## Biaxial strain in the (001) plane needed for a target maximum atomic spin moment of Ba2CrHgS4 (P4/mmm)

This search varies the biaxial strain in the (001) plane for Ba2CrHgS4 (P4/mmm). The target maximum atomic spin moment is 2.758 μB, within 0.020 μB. Each run is a calculation with PBEsol in the unnamed code. Only the settings -3, -1.5, 0, +1.5 and +3 % can be computed.

At 0 %, the first run gives 2.901 μB. Above the target. One point gives no direction. Second run at -1.5 %: 2.814 μB. The last two runs define a straight line. It meets the target near -2.5 %. The closest setting is -3 %, which gives 2.718 μB. The target 2.758 μB falls between two neighbouring settings, -3 % and -1.5 %. Neither result is within the tolerance. The search stops here. The nearest result comes from -3 % and is 2.718 μB. Interpolating linearly, the target would be reached at about -2.4 %.